# Electron affinity of GeBi2Te4 (single layer) as a function of strain along the line at right angles to a shortest lattice vector under uniaxial stress

The question here is at which strain along the line at right angles to a shortest lattice vector under uniaxial stress the electron affinity of GeBi2Te4 (single layer) reaches 4.18 eV, within 0.01 eV. We answer it with calculations using HSE06@PBE in GPAW. All crystal structures were first relaxed with PBE, and the calculations were then done on those structures. Results can be looked up for the settings -1.6, -0.8, 0, +0.8 and +1.6 %, but not for any intermediate setting.

We start at 0 %, which gives 4.06 eV.

Too low. Since one point says nothing about the direction, we make a second run at +0.8 %, which gives 4.12 eV.

A straight line through the last two runs reaches the target at about +1.60 %. The nearest setting available is +1.6 %, which gives 4.18 eV.

This meets the target within the tolerance. In total the search took three runs.